**How to set the biaxial strain in the (100) plane so that Pt4SiGe3 (Pm) reaches a chosen volume per atom**

The question is at which biaxial strain in the (100) plane the volume per atom of Pt4SiGe3 (Pm) reaches 15.60 Å³, within 0.03 Å³. I answered it with PBEsol calculations in GPAW. The choice is limited to -2, -1, 0, +1 and +2 %, so any answer has to be one of those.

Starting at 0 %, the run gives 15.88 Å³.

At this point the result is too high. The physics helps here: stretching a crystal usually gives it more volume. So -2 % is the sensible next step, and it returns 15.62 Å³.

That meets the target within the tolerance, and the search ends here.